## Searching films that contain antimony for a target ionisation energy

This search goes through 8 films that contain antimony to find one with an ionisation energy of 4.52 eV within 0.03 eV. Candidates are calculated one by one using PBE in Quantum ESPRESSO 7.5.

From earlier calculations we already know the band gap of every candidate. The values are collected here:

| candidate | crystal structure | film | band gap (eV) |
|---|---|---|---|
| InAu2BiSb2(11-20) | R3m | 4.6 Å | 0.502 |
| Cd2AgAuSb2(11-20) | R3m | 4.7 Å | 1.240 |
| InAuSb2(11-20) | R3m | 6.8 Å | 0.208 |
| AlGa2SbP2(100) | I-4m2 | 4.1 Å | 0.938 |
| B2SbAs(11-20) | R3m | 3.6 Å | 1.080 |
| In4SbAsP2(010) | Cm | 10.9 Å | 0.716 |
| PbSbAsO6(11-20) | P312 | 5.2 Å | 2.713 |
| Al4InSb5(11-20) | R3m | 8.9 Å | 0.802 |

The choice is guided by what earlier results show for films that contain antimony: where the band gap is larger, the ionisation energy is mostly higher as well.

Our first candidate, Al4InSb5(11-20), gives an ionisation energy of 4.81 eV. We are above the target. The next crystal, InAu2BiSb2(11-20), has a smaller band gap (0.502 eV) and gives 4.51 eV. This is the crystal we were looking for, so the search stops here.